Aim: find the share of Ga replaced by In at which AlGa4AsP4 (Cm) has a formation energy of -0.36 eV/atom, within 0.01 eV/atom. The runs use LDA in CP2K. Only 0, 25, 50, 75 and 100 % are on offer as run settings.

A first calculation at 0 % comes out at -0.44 eV/atom. Value too low on the first run, at the limit of the range. With only one side left to try, 25 % is the obvious next step. It returns -0.40 eV/atom. On a straight line through the last two results, the target would lie at about 50 %. The nearest setting to hand is 50 %. It gives -0.35 eV/atom. Inside the tolerance, so no further runs are needed. Three runs in all.